A change in volume per atom of 1.27 %, within 0.08 %, is the target for a search among 14 point defects in crystals that contain selenium. Each candidate is calculated in turn with PBEsol in VASP.

Listed below is the distance to the site's neighbours of every candidate, as known from earlier calculations.

```
candidate   crystal structure                      defect  mean distance to neighbours (Å)
GaCuSe2                 I-42d  Ge-doped, cell of 32 atoms                            2.542
Cd2SeS                   P3m1  Mg-doped, cell of 36 atoms                            2.507
Sn4Se3S5                  R3m  Bi-doped, cell of 24 atoms                            2.786
SnPb2Se3                P-3m1  Cl-doped, cell of 24 atoms                            3.110
Zn4BeTe4Se                R3m  Ga-doped, cell of 30 atoms                            2.694
MgSe                rock salt  Sb-doped, cell of 32 atoms                            2.826
ZnCdSeS                  Pmm2   P-doped, cell of 32 atoms                            2.391
Ag3AsSe4                I-42m  Hg-doped, cell of 32 atoms                            2.662
Rh3Pb2Se2                R-3m  Te-doped, cell of 28 atoms                            2.557
ZnSe2                    Pa-3  Br-doped, cell of 24 atoms                            2.719
Mg5ZnSe6               P4/mmm  In-doped, cell of 48 atoms                            2.807
FeSe2                    Pnnm  Co-doped, cell of 24 atoms                            2.360
PdTeSe                   P3m1                       25% I                            2.699
TlNi2Se2               I4/mmm  Cl-doped, cell of 25 atoms                            3.081
```

A trend is known from earlier results for point defects in crystals that contain selenium: a larger distance to the site's neighbours mostly goes with a larger change in volume per atom. It is applied here to guide the choice.

The change in volume per atom of Cl-doped TlNi2Se2, taken first, comes out as 3.46 %. As the last value lies above the target, Ge-doped GaCuSe2, with a smaller distance to the site's neighbours of 2.542 Å, follows. It yields 1.01 %. By linear estimate, the target corresponds to a distance to the site's neighbours of about 2.599 Å. The next candidate is therefore Te-doped Rh3Pb2Se2, whose distance to the site's neighbours is 2.557 Å. It gives 1.14 %. With the result too low, Ga-doped Zn4BeTe4Se is calculated next, as its distance to the site's neighbours of 2.694 Å is larger. The value obtained is 1.31 %. The crystal sought is thereby found, and no further candidates are examined.